Which of the films with (11-20) faces has the wanted ionisation energy

The search covers 11 films with (11-20) faces, looking for an ionisation energy of 5.6 eV give or take 0.1 eV. Each candidate is calculated in turn, with rSCAN in VASP 6.6.1. The structures used here were relaxed in advance at the r2SCAN level. The table lists the band gap for each candidate, taken from earlier calculations.

```json
[
  {"candidate": "HgCdTe2(11-20)", "crystal structure": "P3m1", "film": "6.9 Å", "band gap (eV)": 1.690},
  {"candidate": "CsLiS(11-20)", "crystal structure": "P6_3/mmc", "film": "8.5 Å", "band gap (eV)": 2.535},
  {"candidate": "Ca2BrN(11-20)", "crystal structure": "R-3m", "film": "5.5 Å", "band gap (eV)": 0.803},
  {"candidate": "NaSbO3(11-20)", "crystal structure": "R-3", "film": "10.7 Å", "band gap (eV)": 2.660},
  {"candidate": "ScAlN2(11-20)", "crystal structure": "R3m", "film": "6.6 Å", "band gap (eV)": 2.314},
  {"candidate": "NaBiS2(11-20)", "crystal structure": "R-3m", "film": "4.1 Å", "band gap (eV)": 2.608},
  {"candidate": "SnPb4Te5(11-20)", "crystal structure": "R-3m", "film": "9.1 Å", "band gap (eV)": 0.996},
  {"candidate": "Zn2BeS3(11-20)", "crystal structure": "P3m1", "film": "7.3 Å", "band gap (eV)": 3.523},
  {"candidate": "SnPb4TeS4(11-20)", "crystal structure": "R3m", "film": "4.2 Å", "band gap (eV)": 1.547},
  {"candidate": "AlGaInAs3(11-20)", "crystal structure": "P3m1", "film": "8.2 Å", "band gap (eV)": 1.435},
  {"candidate": "Mg3Se2S(11-20)", "crystal structure": "P3m1", "film": "8.3 Å", "band gap (eV)": 3.432}
]
```

Earlier results for films with (11-20) faces show that those with a larger band gap mostly have a higher ionisation energy. This guides the choice here, though the rule is drawn from films with (11-20) faces only. For Zn2BeS3(11-20), the first candidate, the ionisation energy is 6.5 eV. That is too high, so next comes a crystal with a smaller band gap: NaSbO3(11-20), at 2.660 eV. It gives 7.4 eV. For NaSbO3(11-20), the result moved away from the target rather than towards it. Band gap is therefore not the whole story. The search continues. Since the value is too high, SnPb4TeS4(11-20) is chosen for its smaller band gap of 1.547 eV. Its result is 4.7 eV. Linear estimate from the last two results: a band gap of about 1.918 eV. The closest remaining candidate is HgCdTe2(11-20), at 1.690 eV. It gives 5.6 eV. The crystal matches the target of 5.6 eV, so no further crystals need checking.